The pressure at which Nb3VN4 (R-3m) reaches a target volume per atom

We ask at which pressure the volume per atom of Nb3VN4 (R-3m) reaches 9.86 Å³, within 0.02 Å³. We answer this with PBEsol calculations in VASP. Calculations are available only at 0, 5, 10 and 15 GPa.

The first run, at 0 GPa, gives 10.00 Å³. The result to date is too high. The next step follows from the fact that pressure lowers the volume per atom. Setting 10 GPa gives 9.72 Å³. The last two runs define a straight line. This line meets the target at about 5.0 GPa. We use 5 GPa, the nearest available setting, and obtain 9.86 Å³. This is within the tolerance, so no further run is needed.